For BeS (zinc blende), we look for the biaxial strain in the plane normal to [001] that brings the volume per atom to 14.20 Å³, within 0.04 Å³. Each setting is calculated with PBE, using the unnamed code. Possible runs are restricted to the settings -1.5, -1, -0.5, 0 and +2.5 %.

At 0 % the result is 14.50 Å³.

Current value: too high. Because stretching a crystal usually gives it more volume, the search moves toward -1 %. Result: 14.31 Å³.

The linear estimate from the last two runs is about -1.58 %. The nearest setting that can be used is -1.5 %. It gives 14.22 Å³.

That is close enough to the target 14.20 Å³, and the search ends after three runs.